# Which of the crystals that contain lanthanum has the wanted maximum zone-centre phonon frequency without LO shift

Among 15 crystals that contain lanthanum, find one with a maximum zone-centre phonon frequency without LO shift of 308.88 cm⁻¹ to within 30.00 cm⁻¹. Each candidate needs its own PBEsol calculation in VASP. We start from known values. Earlier calculations give the volume per atom listed here for each candidate.

| candidate | volume per atom (Å³) |
|---|---|
| RbLaO2 (R-3m) | 19.289 |
| LaYAl2O6 (R32) | 10.459 |
| Ba2LaSbO6 (Fm-3m) | 16.046 |
| LaFeSi (P4/nmm) | 19.152 |
| La2ZnSiO6 (P4/mmm) | 11.152 |
| LaTeCl (P4/nmm) | 27.398 |
| BaLa2ZrO6 (P2_1/c) | 16.779 |
| LaAlHg2 (Heusler) | 23.585 |
| LaS (rock salt) | 24.439 |
| LaN (P6_3/mmc) | 20.917 |
| LaGe2 (I4_1/amd) | 23.247 |
| K3LaI6 (Fm-3m) | 51.719 |
| KLaTiO4 (P4/nmm) | 13.973 |
| LaAl2BiO6 (P4/mmm) | 10.654 |
| SrLaPd4As4 (C2/m) | 19.211 |

Earlier work on crystals that contain lanthanum helps here. In those crystals, the maximum zone-centre phonon frequency without LO shift mostly falls as the volume per atom rises. So we pick candidates accordingly. The first candidate is K3LaI6. Its maximum zone-centre phonon frequency without LO shift comes out at 153.37 cm⁻¹. The value falls short. We choose LaTeCl next, since its volume per atom, 27.398 Å³, is smaller. It gives 235.96 cm⁻¹. This is below the target. Next comes LaS, whose volume per atom is smaller: 24.439 Å³. It gives 268.31 cm⁻¹. A straight line through the last two results puts the target at a volume per atom of about 20.728 Å³. Of the candidates left, LaN comes nearest, at 20.917 Å³, and it gave 316.26 cm⁻¹. So this crystal is the one sought. We stop here.